# Finding the biaxial strain in the (110) plane that sets the minimum direct gap of SiO2 (P4_12_12)

Here the biaxial strain in the (110) plane is varied until the minimum direct gap of SiO2 (P4_12_12) lies within 0.01 eV of 6.06 eV. Every run uses PBEsol and the program GPAW. All geometries were taken from earlier relaxations with LDA. Runs are available at 0, +1, +2 and +3 % only, so the answer must be sought among these settings.

A first calculation at 0 % yields 6.03 eV.

With the first run made at a limit of the range and its value too low, settings on only one side are left for consideration. +2 % is selected next. The result is 6.11 eV.

A linear estimate from the last two runs puts the target at roughly +0.7 %. The nearest setting we can use is +1 %, and there the result is 6.06 eV.

This meets the target of 6.06 eV within the tolerance, and the search ends after three runs.